Solution: choosing among crystals that contain gallium by density

We look among 13 crystals that contain gallium for one with a density of 6.2 g/cm³, within 0.1 g/cm³. Each candidate is calculated separately with PBE in VASP. Below is the mean atomic mass of each candidate, known before the search starts.

| candidate | structure | mean atomic mass (u) |
|---|---|---|
| GaH3 | P6/mmm | 18.19 |
| Ga2H | Pn-3m | 46.82 |
| Ga2InO | P4/mmm | 67.57 |
| Sc2GaS | P-4m2 | 47.92 |
| Ga3AsP2 | P3m1 | 57.67 |
| GaIn2As3 | I4/mmm | 87.35 |
| GaAlAs2 | P1 | 61.64 |
| GaIn | Cmmm | 92.27 |
| Sr2Ga | rutile | 81.65 |
| Ga4AsP3 | P-43m | 55.84 |
| Ga2GeO2 | P6/mmm | 48.81 |
| Ga5Sb3As2 | I-4m2 | 86.37 |
| GaB3Sb4 | P3m1 | 73.65 |

Earlier results for crystals that contain gallium show that those with a higher mean atomic mass mostly have a higher density. We use this to decide which candidate to try next.

1. The first calculation, for Sr2Ga, gives 3.0 g/cm³.
2. The result is below target, so GaIn, with a higher mean atomic mass of 92.27 u, is next. It gives 6.5 g/cm³.
3. The linear estimate through the last two points is a mean atomic mass of about 91.36 u. We calculate GaIn2As3, whose mean atomic mass of 87.35 u is closest, and get 5.5 g/cm³.

At this point the search has to stop. We were aiming for 6.2 g/cm³, and the rule we followed, together with what the calculations gave, narrows the mean atomic mass to between 87.35 u and 92.27 u. No untried candidate sits in that interval. Of all three runs, the one for GaIn came nearest, at 6.5 g/cm³.